The question here is at which pressure the maximum atomic spin moment of MnNi (Amm2) reaches 1.937 μB, within 0.030 μB. We answer it with rev-vdW-DF2 calculations in VASP 6.6.1. Keep in mind that calculations can be run only at 0, 5, 10 and 15 GPa, so the answer has to be one of these settings.

The search begins at 0 GPa, with a result of 2.158 μB. Because the first run already sat at the end of the range and came out too high, every remaining setting lies on one side of it. We therefore continued with 10 GPa and obtained 1.740 μB. Drawing a straight line through the last two results, we expect the target at about 5.3 GPa. The nearest setting we can use is 5 GPa, and it gives 1.932 μB. This is within the tolerance, so the search ends here.

For reference, every run is collected in the following table in the order it was carried out.

| pressure (GPa) | max. spin moment of an atom (μB) |
|---|---|
| 0 | 2.158 |
| 10 | 1.740 |
| 5 | 1.932 |